### Which of the crystals of three elements has the wanted minimum direct gap

Question: which of 12 crystals of three elements has a minimum direct gap of 1.37 eV, within 0.09 eV? Minimum direct gap was calculated one candidate at a time with LDA in Quantum ESPRESSO 7.5. The input structures are PBEsol-relaxed. Known beforehand for each candidate is its mean atomic mass:

| candidate | mean atomic mass (u) |
|---|---|
| GeSnO4 (Cmmm) | 42.56 |
| Hf2TiO6 (P-3m1) | 55.65 |
| Be2CdN2 (P-3m1) | 31.69 |
| Al2GaN3 (P3m1) | 27.62 |
| Zn4CdSe5 (I-4m2) | 76.88 |
| Ga3As2P (P3m1) | 65.00 |
| KCuO (I4/mmm) | 39.55 |
| TaNbO5 (Pmc2_1) | 50.55 |
| Si2GeO6 (C222) | 24.98 |
| NbCoPb (half-Heusler) | 119.68 |
| CsSbO2 (C2/c) | 71.67 |
| AlBiO3 (R3c) | 56.79 |

For crystals of three elements, previous results show a trend: higher mean atomic mass, mostly smaller minimum direct gap. The choice of candidates follows it.

The calculated minimum direct gap of GeSnO4, the first candidate, is 0.91 eV.

Too low. Moving to a lower mean atomic mass, I ran Be2CdN2 (mean atomic mass 31.69 u) and got 1.64 eV.

From a straight-line estimate the target should lie at a mean atomic mass of about 35.71 u. Next is KCuO (39.55 u), giving 1.36 eV.

This crystal meets the target within the tolerance. Total: three runs.